This search runs through 12 crystals of three elements, one calculation at a time, until one has a mean nearest-neighbour distance of 2.34 Å, within 0.03 Å. All calculations use SevenNet-0+D3(BJ) in SevenNet. We already know the mean atomic mass of all candidates. The table lists it.

```
candidate	structure	mean atomic mass (u)
Y2Zr2O7	Fd-3m	42.93
Sb4Se3S3	Pmn2_1	82.01
GaAlN2	P3m1	31.18
NbCoSn	half-Heusler	90.18
AlGa5N6	P3m1	38.30
BaNiF6	R-3m	38.75
LaAlO3	cubic perovskite	42.78
MgZnSe2	Pmn2_1	61.91
ZrGeO4	R-3m	37.98
Ba4CdO5	I4/mmm	74.17
Sc5AlN6	C2/m	27.98
CuInS2	Ama2	60.62
```

Previous results for crystals of three elements point to a pattern. Those with a higher mean atomic mass tend to have a larger mean nearest-neighbour distance, and this pattern steers the search. The calculation for LaAlO3, the first candidate, gives 2.05 Å. The last result lies below the target, which calls for a higher mean atomic mass. The candidate MgZnSe2, at 61.91 u, yields 2.48 Å. A straight line through the last two results puts the target at a mean atomic mass of about 55.68 u. Of the candidates left, CuInS2 comes nearest (60.62 u), and it gives 2.32 Å. The target of 2.34 Å has now been reached closely enough, and this crystal ends the search after three runs.